Which of 14 crystals that contain nickel has a mean nearest-neighbour distance of 2.735 Å, within 0.020 Å? To answer this, we run rSCAN calculations in VASP, one candidate at a time.

Each candidate comes with a known mean atomic mass, listed in the table below.

```
candidate,mean atomic mass (u)
NiHgPb4 (I422),181.3
HfNi2Si2 (I4/mmm),70.4
Ni2PdPtSi2Ge2 (Pm),77.5
TaNbNi2 (P4/mmm),97.8
NiAsSe (P2_13),70.9
Ni3Ag2Sn2 (C2/m),89.9
ScNi (CsCl type),51.8
In2NiSn (P3m1),101.8
NiSb (zinc blende),90.2
MnNi (CsCl type),56.8
GdNi2B2C (I4/mmm),51.4
NiIrSi2 (Pmm2),76.8
CoNi2Sn (Heusler),73.8
NiMo (P4/mmm),77.3
```

For crystals that contain nickel, earlier results link a higher mean atomic mass to a larger mean nearest-neighbour distance in most cases, and this guides the choice.

We begin the search with NiIrSi2. Its mean nearest-neighbour distance comes out as 2.352 Å. With the result below the target, we turn to a higher mean atomic mass. The candidate In2NiSn has a mean atomic mass of 101.8 u and gives 2.750 Å. We reach the target with In2NiSn, which gives 2.750 Å, after two runs in total.